A target mean nearest-neighbour distance among crystals that contain oxygen

The aim is to find, among 13 crystals that contain oxygen, a crystal whose mean nearest-neighbour distance is 2.49 Å within 0.05 Å. Each candidate is calculated in turn with r2SCAN+D4 in VASP.

Known for all candidates is the mean atomic mass, listed here:

\begin{tabular}{lrr}
\hline
candidate & structure & mean atomic mass (u) \\
\hline
AlSbO4 & I-4 & 35 \\
BaO2 & I4/mmm & 56 \\
NaHO & P2\_1/m & 13 \\
La2SO2 & P-3m1 & 68 \\
Mg3H4O5 & P-3m1 & 13 \\
MgCuO2 & P-6m2 & 30 \\
CaH2O2 & P-3m1 & 15 \\
NaHO & Cmcm & 13 \\
NaHO & R3m & 13 \\
BiBrO & P4/nmm & 102 \\
CsNO & Amm2 & 54 \\
Li2H2SeO5 & P2\_1 & 17 \\
Bi2SeO2 & I4/mmm & 106 \\
\hline
\end{tabular}

Within crystals that contain oxygen, mean atomic mass and mean nearest-neighbour distance mostly rise together in earlier results, with a higher mean atomic mass giving a larger mean nearest-neighbour distance. This guides which candidate comes next.

1. First up is BiBrO, with a result of 2.61 Å.
2. Too high, so the search moves to a lower mean atomic mass. BaO2, at 56 u, gives 1.88 Å.
3. The result is too low. Next is La2SO2, whose mean atomic mass is higher at 68 u, and it gives 2.54 Å.

It is therefore the crystal that was sought, and no further candidates need checking.